The aim of this search is to find the biaxial strain in its plane at which the ionisation energy of Bi5SbTe8Se (single layer) reaches 5.30 eV, within 0.01 eV. Each run is a PBEsol calculation in VASP. Calculations are possible at -2, -1, 0, +1 and +2 %. Settings in between these values are not covered.

The starting point is 0 %, and the result there is 5.25 eV. This is below the target, and a single run does not show which way to move, so a second run is made at -2 %. It gives 5.08 eV.

A straight line through the last two runs reaches the target at about +0.6 %. The nearest available setting is +1 %, which gives 5.30 eV. This result is within the tolerance, so the search ends here.